The minimum direct gap of La2ScAlO6 (I4/m) is to reach 3.40 eV, within 0.01 eV, by a suitable choice of biaxial strain in the (100) plane. Calculations with PBE in CP2K find it. A separate method, PBEsol, was used to relax the structures first. The available settings are limited to 0, +0.5, +1 and +1.5 %.

The first run, at 0 %, gives 3.43 eV. Since the first run sat at the end of the range and came out too high, the search can move in one direction only. Step: +1 %, giving 3.36 eV. By a straight line through the last two runs, the target lies at about +0.43 %. Running +0.5 %, the closest available, yields 3.40 eV. The result meets the target 3.40 eV within the tolerance, so no further run is needed.

The complete sequence of runs is given in the table that follows.

```
strain (%)  minimum direct gap (eV)
0                              3.43
1                              3.36
0.5                            3.40
```